**Determination of the pressure that sets the lattice parameter c of Al6GaN7 (R3m)**

This search looks for the pressure that gives Al6GaN7 (R3m) a lattice parameter c of 52.661 Å, allowing 0.070 Å. All runs are done in SevenNet with SevenNet-l3i5+D3(BJ). The settings at which a run can be performed are 0, 5, 10 and 20 GPa, and no intermediate values are available.

A first calculation at 0 GPa gives 53.243 Å. So far the result is too high. It is known that pressure usually shortens the lattice parameters. The next setting is therefore 10 GPa, and it yields 52.469 Å. The results at 0 GPa and 10 GPa bracket the target. The next run, at 5 GPa, gives 52.837 Å. Final state of the search: no setting within the tolerance. The results for the neighbouring settings 5 GPa and 10 GPa enclose 52.661 Å. Of the two, 5 GPa comes closest, at 52.837 Å. The straight-line estimate for reaching the target is about 7.4 GPa.

Below, the complete sequence of runs is given as a table, from first to last.

\begin{tabular}{lr}
\hline
pressure (GPa) & c (Å) \\
\hline
0 & 53.243 \\
10 & 52.469 \\
5 & 52.837 \\
\hline
\end{tabular}